The aim is to find, among 16 sheets that contain antimony, one whose electron affinity comes to 4.84 eV, within 0.03 eV. I ran r2SCAN in the unnamed plane-wave code for one candidate at a time. The table below lists the mean nearest-neighbour distance of each candidate, taken from earlier calculations.

| candidate | mean nearest-neighbour distance (Å) |
|---|---|
| Bi2Sb2Te3Se3 | 2.9030 |
| BiSbTe2S | 2.8841 |
| In2Sb4Te9 | 2.9814 |
| Bi2Sb2Te3S3 | 2.8077 |
| Pb3BiSb5Te12 | 3.0924 |
| Y2Sb4Te9 | 3.0021 |
| BiSbTeSeS | 2.7500 |
| Pb3Bi5SbTe12 | 3.1148 |
| Bi2Sb2Te4SeS | 2.9114 |
| Bi3SbTe6 | 3.0583 |
| Ge3BiSb5Te12 | 2.9787 |
| BiSbBr2O2 | 2.5288 |
| Pb3Bi2Sb4Te12 | 3.0913 |
| Bi5SbTe2Se7 | 2.8981 |
| Bi2Sb4Se9 | 2.8375 |
| Bi2Sb4Te9 | 3.0359 |

The choice of candidates follows earlier results for sheets that contain antimony: there, those whose mean nearest-neighbour distance is larger mostly have an electron affinity that is smaller.

The first candidate was Bi2Sb2Te4SeS. Its electron affinity came out as 4.38 eV.

The result was below the target, so the next run was BiSbTeSeS, with its smaller mean nearest-neighbour distance of 2.7500 Å. It gave 4.72 eV.

Too low. I picked BiSbBr2O2 next, with a smaller mean nearest-neighbour distance of 2.5288 Å, and obtained 4.86 eV.

With this result within the tolerance, the search is over after three runs, and this is the crystal I was after.